## Finding the isotropic strain that gives AgInTe2 (chalcopyrite) a set energy above the undeformed crystal

We calculate the energy above the undeformed crystal of AgInTe2 (chalcopyrite) with PBE in the unnamed plane-wave code at several values of the isotropic strain until it equals 20 meV/atom within 2 meV/atom. The search is restricted to the settings -3, -2.25, -1.5 and −0.75 %.

The run at −3 % comes out at 37 meV/atom. The energy rises as the crystal is deformed further. With the value too high, the search moves to −1.5 %, which gives 9 meV/atom. Bracketed by −3 % and −1.5 %, the target is sought at −2.25 %, which gives 20 meV/atom. The target of 20 meV/atom is met within the tolerance, and the search stops here.